Calculations with PET-OMAD-S, carried out in UPET, are used to find the pressure at which Y2GaInO6 (R3) has a lattice parameter c of 14.2189 Å, to within 0.0400 Å. At settings other than 0, 4, 8, 12 and 16 GPa, no runs could be done.

The search begins at 0 GPa, where the result is 14.5924 Å. It is known that pressure usually shortens the lattice parameters. With the current value too high, the search therefore moves to 4 GPa, where the result is 14.3996 Å.

Drawing a straight line through the two most recent results gives an estimate of about 7.7 GPa. At the nearest available setting, 8 GPa, the value is 14.1945 Å. With this value the tolerance is met, and the search is complete.